Targeting a given band gap within crystals that contain arsenic

Which of 9 crystals that contain arsenic has a band gap of 0.50 eV within 0.05 eV? To answer this, the band gap was calculated candidate by candidate using revPBE in Elk 10.4.9. Atomic positions and cell parameters were taken from earlier relaxations with PBEsol.

Each candidate is listed below with its mean atomic mass, which was available before the search.

| candidate | structure | mean atomic mass (u) |
|---|---|---|
| Ga4SbAs3 | Amm2 | 78.18 |
| AlGa2InAs4 | P-4m2 | 72.62 |
| GaAs | zinc blende | 72.32 |
| AlAs | wurtzite | 50.95 |
| B4AsN3 | P-43m | 20.02 |
| BAs | zinc blende | 42.87 |
| Y4SbAsS3 | P-6m2 | 72.05 |
| InAs | rock salt | 94.87 |
| TaWMoAs3 | P3m1 | 114.25 |

The choice of candidates relied on earlier results for crystals that contain arsenic, in which the band gap is mostly smaller where the mean atomic mass is higher.

The search starts with AlAs, which gives 1.78 eV.

This is above the target, so a crystal with a higher mean atomic mass was chosen next: TaWMoAs3, whose mean atomic mass is 114.25 u. It gives 0.00 eV.

From a straight line through the previous two results, the target corresponds to a mean atomic mass of about 96.47 u. InAs, at 94.87 u, is nearest among those left. Its result is 0.00 eV.

To raise the result, a candidate with a lower mean atomic mass was selected: AlGa2InAs4, with 72.62 u. It gives 0.53 eV.

This crystal is the one sought, and the search ends after four runs.